### Sr2HfTiO6 (Pmm2): the biaxial strain in the (010) plane for a given minimum direct gap

This search looks for the biaxial strain in the (010) plane that gives Sr2HfTiO6 (Pmm2) a minimum direct gap of 2.51 eV ± 0.02 eV. The runs are made with PBEsol in VASP. The available settings are limited to -1.5, 0, +1.5 and +3 %.

A first calculation at 0 % yields 2.74 eV.
The value is too high. A single run gives no direction, so the next try is at +3 %. The result is 2.90 eV.
The direction was wrong, so the next run is at -1.5 %, on the other side. It gives 2.51 eV.
This meets the target of 2.51 eV. The search took three runs.